### A crystal with a chosen density among crystals of the Cu3Au type

Which of 12 crystals of the Cu3Au type has a density of 9.366 g/cm³, within 0.500 g/cm³? The density is calculated for one candidate at a time with PBEsol in Quantum ESPRESSO.

Below, the mean atomic mass is listed for each candidate. These values are already known.

| candidate | mean atomic mass (u) |
|---|---|
| Al3Rh | 45.96 |
| AlPd3 | 86.56 |
| Al3Pb | 72.04 |
| Mn3Ge | 59.36 |
| HfIr3 | 188.79 |
| Ti3Sn | 65.58 |
| HfAl3 | 64.86 |
| NiMo3 | 86.64 |
| AlNi3 | 50.77 |
| Al3Ni | 34.91 |
| CoPt3 | 161.04 |
| AlPt3 | 153.06 |

Previous work on crystals of the Cu3Au type shows that their mean atomic masses and densities mostly increase together, which guides the selection.

The first candidate is Al3Rh, with a density of 5.385 g/cm³.

Since the value falls short of the target, AlPd3 follows, with a higher mean atomic mass of 86.56 u. It yields 10.058 g/cm³.

The last value is too high. A lower mean atomic mass points to Al3Pb, at 72.04 u, which gives 5.790 g/cm³.

No crystal meeting the condition was found in three runs. Taken together with the guiding rule, the results narrow the wanted mean atomic mass to the interval between 72.04 u and 86.56 u. The untried candidates all lie outside it, so the search ends. The closest value obtained was 10.058 g/cm³, for AlPd3.